# Finding the biaxial strain in the (10-10) plane at which SiC (P6_3mc) reaches a target in-plane stress

Exercise: at which biaxial strain in the (10-10) plane does the in-plane stress of SiC (P6_3mc) reach 15.4 GPa, within 2.0 GPa? Calculations with r2SCAN+D3(BJ) in the unnamed code answer this. Runs are possible only at -3, -1.5, +1.5 and +3 %.

The first run, at -1.5 %, gives -9.2 GPa. Because more stretching needs more tensile stress, a result that is too low calls for +1.5 % next. It gives 8.3 GPa. Drawing a straight line through the last two points puts the target near +2.7 %. We run the nearest setting, +3 %, and get 15.8 GPa. This matches 15.4 GPa within the tolerance, which ends the search.